This section identifies which of 9 crystals that contain arsenic reaches an elastic constant C44 of 23 GPa to within 3 GPa. Each candidate is calculated in turn with PET-OMat-S in UPET.

Earlier calculations provide the volume per atom of each candidate, listed as follows.

| candidate | volume per atom (Å³) |
|---|---|
| GaIn2AsN2 (P3m1) | 18.33 |
| Al4AsP3 (P3m1) | 21.51 |
| Mn3Co3AsP2 (P-6) | 11.84 |
| In2AsP (P3m1) | 28.04 |
| SrVAs2 (I4/mmm) | 22.01 |
| AlInAsP (P3m1) | 24.92 |
| Cu2Ru2SbAs (P4mm) | 16.45 |
| Sr10As5Br4Cl (R-3m) | 33.56 |
| TaMn6Al3As3 (P-6m2) | 14.01 |

Earlier results for crystals that contain arsenic show that those with a larger volume per atom mostly have a lower elastic constant C44. This guides the choice of candidates.

For Al4AsP3, the first candidate, the elastic constant C44 comes out as 38 GPa. Since the result exceeds the target, the next candidate has a larger volume per atom. This is AlInAsP (24.92 Å³), which gives 28 GPa. A straight line through the last two results puts the target at a volume per atom of about 26.62 Å³. Of the remaining candidates, In2AsP comes nearest (28.04 Å³), and it gives 24 GPa. This crystal meets the target, and no further candidates are examined.